## Search over pressure for a target effective hole mass in HfSi2GeO8 (Imm2)

To find the pressure at which the effective hole mass of HfSi2GeO8 (Imm2) comes to 1.485 mₑ within 0.004 mₑ, we ran PBEsol calculations in VASP. Calculations could be set up at 0, 5, 10 and 20 GPa and at no other settings.

The first run, at 0 GPa, gave 1.545 mₑ.

After the first run at the end of the range gave too high a value, the only settings left were on one side of it. We ran 5 GPa next. The result was 1.487 mₑ.

The run at 5 GPa gave 1.487 mₑ, which met the target of 1.485 mₑ. The search took two runs.